# Finding the biaxial strain in the (11-20) plane at which Al5Ga3As8 (P3m1) attains a chosen density

This section concerns the biaxial strain in the (11-20) plane needed for the density of Al5Ga3As8 (P3m1) to reach 4.460 g/cm³, within a tolerance of 0.010 g/cm³. I ran GFN1-xTB calculations in tblite 0.8.0 at successive settings. Calculations can be carried out only at the following settings: -2.4, -1.2, 0, +1.2 and +2.4 %.

My first run used -1.2 % and gave a value of 4.412 g/cm³.

The value obtained so far was too low. Since stretching a crystal usually lowers its density, I chose -2.4 % as the next setting, which gave 4.464 g/cm³.

This is close enough to 4.460 g/cm³ to fall within the tolerance, so no further runs were needed.